# Search among sheets that contain hafnium for a target effective hole mass

This search goes through 8 sheets that contain hafnium to find an effective hole mass of 0.45 mₑ within 0.01 mₑ. The calculations use optB88-vdW in CP2K, one candidate at a time. The table below gives the minimum direct gap of each candidate. All values come from earlier calculations.

<table>
<tr><th>candidate</th><th>form</th><th>minimum direct gap (eV)</th></tr>
<tr><td>HfSe2</td><td>2 layers</td><td>1.49</td></tr>
<tr><td>Hf3Se5S</td><td>2 layers</td><td>1.43</td></tr>
<tr><td>Hf2SnS6</td><td>2 layers</td><td>1.45</td></tr>
<tr><td>HfSeS</td><td>2 layers</td><td>0.83</td></tr>
<tr><td>HfPtSe2S2</td><td>single layer</td><td>0.97</td></tr>
<tr><td>HfNCl</td><td>2 layers</td><td>2.34</td></tr>
<tr><td>ZrHfS4</td><td>single layer</td><td>1.20</td></tr>
<tr><td>HfO2</td><td>single layer</td><td>5.32</td></tr>
</table>

Earlier results are available for sheets that contain hafnium. They show that the effective hole mass mostly rises with the minimum direct gap, so a larger minimum direct gap points to a larger effective hole mass. This guides the selection. Starting with ZrHfS4, the result is 0.26 mₑ. Since the value is too low, Hf2SnS6 is taken next for its larger minimum direct gap of 1.45 eV. The result is 0.44 mₑ. The target is met by Hf2SnS6, at 0.44 mₑ. In total, two runs were made.